Among 14 crystals that contain zinc, I looked for one with a formation energy of −0.66 eV/atom to within 0.06 eV/atom, running MACE-MPA-0+D3(BJ) in MACE on one candidate after the other. Here is the volume per atom of each candidate, taken from earlier calculations:

| candidate | volume per atom (Å³) |
|---|---|
| CaZn3O4 (Pmm2) | 13.3 |
| ZnSn3O4 (I4mm) | 17.9 |
| ZnGa2O4 (spinel) | 10.6 |
| MgZnH4O4 (C2/m) | 8.1 |
| ScZn3InO6 (R3m) | 12.7 |
| ZnSnO3 (P2/c) | 11.4 |
| Zn4SeS3 (Amm2) | 20.3 |
| MgZnSe2 (R3m) | 24.4 |
| SrLaZnSbO6 (F-43m) | 12.8 |
| ZnSiN2 (P3m1) | 10.6 |
| MgZnO2 (C2/m) | 9.6 |
| ZnSnTe2 (R3m) | 31.6 |
| ZnCdSe2 (P3m1) | 25.8 |
| MgZnI4 (P2/m) | 32.5 |

The choice follows a trend seen in earlier results for crystals that contain zinc: those with a larger volume per atom mostly have a higher formation energy as well.

1. The search begins with MgZnSe2, which gives −0.96 eV/atom.
2. Since the value falls short, a candidate with a larger volume per atom comes next. That is ZnCdSe2 (25.8 Å³), which gives −0.61 eV/atom.

That result is within the tolerance of the target, so this is the crystal the search was after.